Which of 11 films that contain strontium gives a band gap of 3.680 eV? We accept results within 0.100 eV. Calculations use HSE06 in the unnamed plane-wave code, one candidate at a time.

Earlier calculations cover the mean nearest-neighbour distance of each candidate. The values are collected in this table.

| candidate | crystal structure | film | mean nearest-neighbour distance (Å) |
|---|---|---|---|
| SrN6(010) | Fddd | 8.6 Å | 1.372 |
| SrGeF6(110) | Fm-3m | 11.9 Å | 1.866 |
| SrCu2SiS4(100) | I-42m | 15.3 Å | 2.284 |
| SrW2O6(010) | C2/m | 4.4 Å | 1.877 |
| Sr5TeSe4(001) | I4/m | 9.4 Å | 3.112 |
| SrCoGe2O6(001) | C2/c | 10.5 Å | 1.838 |
| SrS3(010) | Aea2 | 4.0 Å | 2.304 |
| Ba2SrS3(100) | Immm | 11.0 Å | 3.007 |
| Sr2MgSb2(100) | Cmc2_1 | 4.7 Å | 2.947 |
| SrAgBiSe3(010) | P2_1/m | 10.4 Å | 2.736 |
| Sr2TiO4(100) | I4/mmm | 5.8 Å | 2.084 |

Among films that contain strontium, a larger mean nearest-neighbour distance mostly goes with a smaller band gap. This comes from earlier results. It helps us pick the next candidate.

1. For Sr2TiO4(100), the first candidate, we get 3.276 eV.
2. The value falls short. SrW2O6(010) has a smaller mean nearest-neighbour distance, namely 1.877 Å. We calculate it and get 3.759 eV.

This crystal meets the target of 3.680 eV within the tolerance. We stop here, after two runs.